Goal: among 16 crystals that contain cadmium, find one with a band gap of 0.70 eV within 0.07 eV. Each candidate is calculated in turn with LDA using CP2K. All crystal structures had been relaxed with PBEsol before these calculations. For guidance, the known mean atomic mass of each candidate appears in the following table.

| candidate | mean atomic mass (u) |
|---|---|
| In2CdSe4 (I-4) | 93.99 |
| CaMgCdSb2 (P3m1) | 84.06 |
| CdSnO3 (R-3) | 55.82 |
| Mg3CdO4 (Cm) | 31.17 |
| In2CdO4 (spinel) | 58.01 |
| Rb2CdSeSO6 (R3m) | 44.58 |
| Ca2Mg3CdSb4 (Cm) | 75.25 |
| CdHg2S3 (P3m1) | 101.63 |
| MgCdGeSnO6 (R3) | 42.40 |
| Mg4CdTe5 (R3m) | 84.76 |
| ZnCd3SeS3 (Ima2) | 72.22 |
| MnCdS2 (Cm) | 57.87 |
| MgCd3O4 (P-43m) | 53.19 |
| CdZnS2 (P3m1) | 60.48 |
| CdPb5Te6 (C2/m) | 159.50 |
| Cd10Hg2Te10SeS (P1) | 121.35 |

Among crystals that contain cadmium, earlier results show that a higher mean atomic mass mostly goes with a smaller band gap, and the choice follows this. Starting with Ca2Mg3CdSb4 gives 0.58 eV. Below target, so the search moves to a lower mean atomic mass: ZnCd3SeS3 at 72.22 u gives 0.74 eV. This crystal is the one sought, matching 0.70 eV. The search ends after two runs.